A crystal with a band gap of 1.4 eV, to within 0.1 eV, is to be found among 10 crystals of four elements. Each candidate is calculated in turn with PBE in the unnamed plane-wave code.

For each candidate, the formation energy had already been calculated. These values are collected in the table below.

\begin{tabular}{lr}
\hline
candidate & formation energy (eV/atom) \\
\hline
MgZnCd4Te6 (Cm) & -0.52 \\
Na5Li2AgO4 (C2/m) & -1.09 \\
Mg3ZrSn2O9 (P-3m1) & -1.89 \\
Li2CdSiS4 (I-4) & -0.99 \\
Si2GePb3C6 (P31m) & 0.90 \\
MgCu2SiSe4 (P-3m1) & -0.23 \\
LiLa2NiSb4 (P-4m2) & -0.83 \\
TiPdRu2Si2 (P-6m2) & -0.26 \\
Si8GeSnC2 (Cm) & 0.33 \\
Al5GaSb2As4 (Cm) & -0.35 \\
\hline
\end{tabular}

A trend known from earlier results for crystals of four elements was used: a higher formation energy mostly goes with a smaller band gap.

The first candidate is Si8GeSnC2, and its band gap comes out as 0.0 eV.

Since the value is too low, a candidate with a lower formation energy is chosen. LiLa2NiSb4 (−0.83 eV/atom) gives 0.0 eV.

With the result too low, Mg3ZrSn2O9 is taken next, as its formation energy of −1.89 eV/atom is lower. It gives 1.4 eV.

The target 1.4 eV is thereby met, so this crystal was taken as the one looked for.